# Search over biaxial strain in the (0001) plane for a target density of CrSi2 (P6_422)

The target was a density of 5.427 g/cm³ for CrSi2 (P6_422), with a tolerance of 0.009 g/cm³, and the setting to find was the biaxial strain in the (0001) plane. All runs used LDA in CP2K. Runs were possible at -2.25, -1.5, -0.75 and 0 % and at no other settings.

The starting point was -0.75 %, and the run there gave 5.370 g/cm³.

With the result too low, I used the fact that stretching a crystal usually lowers its density to pick the side of the next step. -2.25 % gave 5.490 g/cm³.

From a linear estimate based on the last two runs, the target lay at about -1.46 %. I used -1.5 %, the nearest setting available, and got 5.430 g/cm³.

The result was within the tolerance, which ended the search after three runs.